Which of 13 crystals that contain oxygen has a transverse speed of sound of 4.13 km/s, to within 0.10 km/s? I answer it with PBE in CP2K 2026.2, one candidate after another. The table below lists the volume per atom of each candidate from earlier calculations.

```
candidate,structure,volume per atom (Å³)
Ba2HfPbO6,Fm-3m,15.68
ZrHfO4,Cmmm,12.75
CaNbO3,cubic perovskite,13.05
GaIn2BiO6,R3,13.32
ZnSiO3,Pnma,8.61
KNaTa2O6,P4/mmm,12.60
PbZrO3,cubic perovskite,14.82
Sc2CdO4,spinel,13.41
MoO3,ReO3 type,14.05
YZnGaO4,R3m,12.82
Sr4Sb2O,I4/mmm,31.52
NbO2,rutile,12.11
SrZrSeO2,P4/mmm,19.43
```

The choice follows a trend from earlier results for crystals that contain oxygen: a larger volume per atom mostly comes with a lower transverse speed of sound. The first candidate is CaNbO3, with a transverse speed of sound of 3.83 km/s. Since the result lies below the target, I pick NbO2, whose volume per atom is smaller at 12.11 Å³. It gives 4.16 km/s. This lies within the tolerance, so the search ends with this crystal after two runs.